Among 8 crystals that contain hydrogen, which one has an effective hole mass of 2.4 mₑ to within 0.1 mₑ? I find out by calculating candidates one by one with PBEsol+D3(BJ), in GPAW 26.7.0. The structures used here had been relaxed beforehand with PBEsol, not with the method of the calculations themselves. Earlier calculations give the following values of minimum direct gap for the candidates.

```
candidate,minimum direct gap (eV)
AgHS (Pmc2_1),1.2
BaCaH4 (Pmn2_1),2.9
BaH2 (Pnma),3.1
LiHS (Pmc2_1),3.3
CaH2 (Pnma),3.6
SrCaH4 (Pmn2_1),3.5
NaLiH4N2 (Fdd2),2.2
SrH2 (Pnma),3.7
```

The choice is guided by a trend seen earlier for crystals that contain hydrogen. Where the minimum direct gap is larger, the effective hole mass is mostly larger as well. For AgHS, the first candidate, the result is 0.6 mₑ. The result stays under the target, so the next candidate should have a larger minimum direct gap. For SrCaH4, with 3.5 eV, I get 2.4 mₑ. This is the crystal I was looking for.